Calculations with SevenNet-l3i5 in SevenNet 0.13.0 were used to find the strain along [0001] under uniaxial stress at which the uniaxial stress of Al2GaAs2P (P3m1) came to 1.05 GPa, to within 0.10 GPa. Runs were available for -1, -0.5, +0.5 and +1 %, and only for these.

A first run was made at +0.5 %. It gave 0.56 GPa.

The result up to this point was too low, and more stretching needs more tensile stress. The search accordingly moved to +1 %, where the value was 1.11 GPa.

Since this met the target within the tolerance, the search was complete after two runs.